The aim is to find which of 10 crystals of four elements has a Debye temperature of 163.50 K, within 20.00 K. The Debye temperature is calculated with PET-OMAD-S in UPET 0.3.1, one candidate at a time.

The table below gives the mean nearest-neighbour distance of each candidate, taken from earlier calculations.

| candidate | structure | mean nearest-neighbour distance (Å) |
|---|---|---|
| Mg2SiGeN4 | Pc | 1.86 |
| Ti3VSi2Ge2 | Pmmm | 2.56 |
| Mg4Ag4Sb3As | P-43m | 2.75 |
| HfTi2V3N6 | C2/m | 2.05 |
| Sc3AlInN5 | R3m | 2.20 |
| Ba2NbAlO6 | Fm-3m | 2.14 |
| ScRh6Te2C2 | Pm | 2.17 |
| TaNbMo2As8 | Cm | 2.56 |
| SiGeSnN4 | Pm | 1.82 |
| GaHgSbTe | R3m | 2.68 |

The search is guided by a trend seen in earlier results for crystals of four elements, where a larger mean nearest-neighbour distance mostly comes with a lower Debye temperature. For Sc3AlInN5, the first candidate, the result is 713.39 K. To bring the value down toward the target, we move to a larger mean nearest-neighbour distance with Mg4Ag4Sb3As, whose mean nearest-neighbour distance is 2.75 Å. Its result is 164.91 K. The result falls within the tolerance, so this crystal is the one sought, found after two runs.